The question here is which of 8 crystals of space group Pm has a shear modulus of 17 GPa, within 1 GPa. The shear modulus was calculated with PET-MAD-S 1.6+D3(BJ) in UPET 0.3.1, for one candidate at a time.

Below, the candidates are listed together with their volume per atom from earlier calculations.

| candidate | volume per atom (Å³) |
|---|---|
| Sb4TeSeS2I4 | 32.00 |
| Ga4AsP3 | 20.54 |
| Al4AsP3 | 20.85 |
| Hf3SiGe2N8 | 13.93 |
| Bi2Sb2Te2SeS3 | 28.30 |
| In4AsP3 | 25.99 |
| GaIn3Se4 | 27.94 |
| Bi2Sb2Se3S3 | 26.41 |

Earlier results for crystals of space group Pm show that those with a larger volume per atom mostly have a lower shear modulus. We use this to guide the choice of candidates. We started with Bi2Sb2Se3S3, which gives 21 GPa. The value lies above the target. A crystal with a larger volume per atom is therefore next: GaIn3Se4, whose volume per atom is 27.94 Å³. It gives 17 GPa. With this result, the crystal is identified after two runs.